Among 10 crystals of space group Pmn2_1, we search for one with a density of states near the Fermi level of 0.24 states/eV per atom within 0.01 states/eV per atom. Candidates are computed one by one using AM05 in SIESTA. Geometry relaxation had been carried out with PBE before these calculations.

The table below lists the known mean atomic mass of every candidate.

```
candidate	mean atomic mass (u)
Pt2SiGe	122.72
Co2SeC	52.21
TiFeB2	31.33
ZrTiSi2	48.82
PdPtGe2	111.69
CrTeC	63.87
NiPtSi2	77.49
Ni2SiGe	54.53
NiPdSiGe	66.46
CoNiSiGe	54.59
```

Earlier results for crystals of space group Pmn2_1 indicate that those with a higher mean atomic mass mostly have a lower density of states near the Fermi level, which is used to guide the search.

The calculation for Ni2SiGe comes first and returns 0.28 states/eV per atom. Next is CrTeC, whose mean atomic mass of 63.87 u is higher. Its result is 0.36 states/eV per atom. With CrTeC, the rule of thumb based on mean atomic mass fails, and the result moves away from the target. The search continues. A higher mean atomic mass is needed, and NiPtSi2 (77.49 u) is calculated next, returning 0.29 states/eV per atom. Since the value is too high, PdPtGe2 is tried next, having a higher mean atomic mass of 111.69 u. It yields 0.28 states/eV per atom. Next is Pt2SiGe, whose mean atomic mass of 122.72 u is higher. Its result is 0.24 states/eV per atom. Since this agrees with the target of 0.24 states/eV per atom, the search ends with this crystal.